Here, PBE0 calculations in VASP locate the shear strain between [0001] and [11-20] that gives GaP (wurtzite) a band gap of 2.77 eV to within 0.01 eV. The crystal structures come from an earlier relaxation with a different method, PBEsol. Only the settings 0, +1.8, +3.6 and +5.4 % are available for this search.

A first run at +1.8 % returns 2.86 eV. Too high so far. Since one run cannot show the direction, the search tries 0 % next, which gives 2.90 eV.

A straight line through the two latest results meets the target near +5.8 %. The closest available setting is +5.4 %, which gives 2.67 eV. A linear estimate from the last two runs puts the target near +3.1 %. The run at +3.6 %, the closest setting available, gives 2.77 eV. This result is close enough to 2.77 eV, and the search ends after four runs.